Sought is the one among 11 crystals that contain beryllium whose formation energy equals -1.874 eV/atom within 0.070 eV/atom. Each candidate is calculated in turn with PBEsol using SIESTA.

Listed below is the volume per atom for each candidate, as found in earlier calculations.

\begin{tabular}{lrr}
\hline
candidate & structure & volume per atom (Å³) \\
\hline
BeCdO2 & Pmn2\_1 & 10.32 \\
CaBe3O4 & P-62c & 9.78 \\
BeGeBi2 & R3m & 27.85 \\
TiBeB & P-6m2 & 9.62 \\
Be4CdSe4S & Imm2 & 18.13 \\
NaBeAs & P6\_3/mmc & 18.22 \\
BeGaPt2 & Heusler & 13.18 \\
ZnBeHg2Te4 & Pmm2 & 30.14 \\
BeS & zinc blende & 14.06 \\
LiBeAs & P6\_3/mmc & 14.85 \\
ZnBe2CdO4 & Pm & 9.75 \\
\hline
\end{tabular}

Earlier results for crystals that contain beryllium show that those with a larger volume per atom mostly also have a higher formation energy. This guides the choice of candidates. The first candidate is BeGeBi2, with a formation energy of 0.339 eV/atom. Since the result is too high, the next candidate has a smaller volume per atom. CaBe3O4, with 9.78 Å³, gives -2.867 eV/atom. A straight line through the last two results puts the target at a volume per atom of about 15.38 Å³. Of the candidates left, LiBeAs comes nearest (14.85 Å³), and it gives -0.407 eV/atom. The last two results, joined by a straight line, point to a volume per atom of about 11.83 Å³. Taking BeGaPt2 (13.18 Å³), the closest remaining, gives -0.576 eV/atom. The next candidate, BeCdO2, has a smaller volume per atom (10.32 Å³), as the last result was too high. It gives -1.883 eV/atom. Since the result falls within the tolerance of the target, this crystal is the answer and the search ends.